**Setting biaxial strain in the (100) plane so that Ga3AlAs4 (I-42m) has the wanted volume per atom**

Which biaxial strain in the (100) plane gives Ga3AlAs4 (I-42m) a volume per atom of 23.139 Å³, within 0.020 Å³? Each run is a PBEsol calculation in GPAW. Only the settings 0, +0.5, +1 and +1.5 % are open for runs.

At 0 % the calculation gives 23.016 Å³.

Current value: too low. It is known that stretching a crystal usually gives it more volume. This points to +0.5 % as the next setting, and it gives 23.134 Å³.

That is near enough to 23.139 Å³, so the search ends after two runs.